## Finding the pressure that gives SbAs (zinc blende) a set volume per atom

We look for the pressure that brings the volume per atom of SbAs (zinc blende) to 33.0 Å³, to within 0.5 Å³, with r2SCAN calculations run in the unnamed code. Only -2, -1, 0, 1.8, 4.2, 9, 18, 30, 45 and 60 GPa are available as settings for the runs.

Starting point: -1 GPa, giving 35.0 Å³.
The current result is too high. Because pressure lowers the volume per atom, the step goes to 1.8 GPa. It gives 32.8 Å³.
The result is close enough to 33.0 Å³, and the search ends here.
Exactly 33.0 Å³ would require about 1.55 GPa, by interpolation between the runs.